This record covers a search among 14 crystals that contain gallium for a band gap of 2.1 eV within 0.1 eV. The band gap of each candidate was calculated individually, using PBEsol in the unnamed plane-wave code.

Earlier calculations had given the following values of mean nearest-neighbour distance for the candidates.

```
candidate    structure  mean nearest-neighbour distance (Å)
YGa2InN4          P3m1                                2.031
AlGa7N8           P3m1                                1.928
Al3GaP4             Pm                                2.362
GaTlSe2         I4/mcm                                2.629
GaIn4Sb2P3        Imm2                                2.591
Al2Ga3InSb6       P31m                                2.664
Ga2TeSe2        I4_1md                                2.449
GaAgSn             R3m                                2.783
AlGa2As3          Imm2                                2.451
GaSn          wurtzite                                2.608
LaGaNi4          P-6m2                                2.497
AlGa2In3Sb6         Cm                                2.695
Al2Ga2SnO8        C2/m                                1.845
Ga7InN8           P3m1                                1.955
```

The candidates were ordered using a trend found in earlier results for crystals that contain gallium: those with a larger mean nearest-neighbour distance mostly had a smaller band gap.

The search started with GaSn, which gave 0.0 eV. Too low. The next candidate, AlGa7N8, had a smaller mean nearest-neighbour distance (1.928 Å) and gave 2.1 eV. The calculation for AlGa7N8 gave 2.1 eV, which met the target of 2.1 eV. In total, two runs were needed.